The aim is to locate the share of Pd replaced by Ni for which FeCoPd (P3m1) has a density of 9.6 g/cm³, accurate to 0.1 g/cm³, and unnamed-code calculations at the PBEsol level serve this purpose. It should be kept in mind that the available settings are limited to 0, 33.3, 66.7 and 100 %.

Starting at 0 %, one obtains 9.9 g/cm³.

A value that is too high at the very end of the range leaves only the settings on one side to be tried, and the search accordingly moved to 33.3 %, where the result was 9.6 g/cm³. As this result falls within the tolerance around the target of 9.6 g/cm³, the search stopped at this point.